Biaxial strain in the (11-20) plane required for a given volume per atom of AlBN2 (R3m)

The aim is to find the biaxial strain in the (11-20) plane at which the volume per atom of AlBN2 (R3m) reaches 8.256 Å³, within 0.020 Å³. This is determined with PBE calculations in GPAW. Runs are available at -3, -2, -1 and 0 % and at no intermediate or further settings.

Starting at 0 %, the calculated value is 8.369 Å³. It is known that stretching a crystal usually gives it more volume. With the current value too high, this points to -2 % as the next setting. The run gave 8.153 Å³. Drawing a straight line through the last two points puts the target near -1.0 %. The run at -1 %, the nearest available setting, gives 8.260 Å³. This meets the target within the tolerance. The search stops here, with three runs made in total.